Adjusting pressure to reach a chosen density in ZrTi4Nb3N8 (R3m)

Aim of this series: the pressure giving ZrTi4Nb3N8 (R3m) a density of 7.03 g/cm³ within 0.02 g/cm³, found from runs with r2SCAN in the unnamed plane-wave code. Runs were possible only at 0, 5, 10 and 20 GPa.

The first run, at 0 GPa, gave 6.81 g/cm³. Result too low. Because pressure raises the density, the search moved to 5 GPa, which returned 6.92 g/cm³. A linear estimate placed the target at about 10.0 GPa. The run was made at 10 GPa instead, as the nearest possible setting, and gave 7.02 g/cm³. That met the target within the tolerance. The search was closed after three runs.